Target: a maximum zone-centre phonon frequency without LO shift of 1056.8 cm⁻¹ ± 0.7 cm⁻¹ for BN (zinc blende). The setting varied is pressure, and each run is an r2SCAN+D3(BJ) calculation in the unnamed code. The available settings are limited to 0, 1.5, 3 and 4.5 GPa.

At 0 GPa, the starting point, the result is 1052.3 cm⁻¹.

An undershoot at the very first run, which used the outermost setting, leaves a single direction open. Moving one step in that direction, to 1.5 GPa, gives 1057.2 cm⁻¹.

That lies close enough to 1056.8 cm⁻¹, and the search stops after two runs.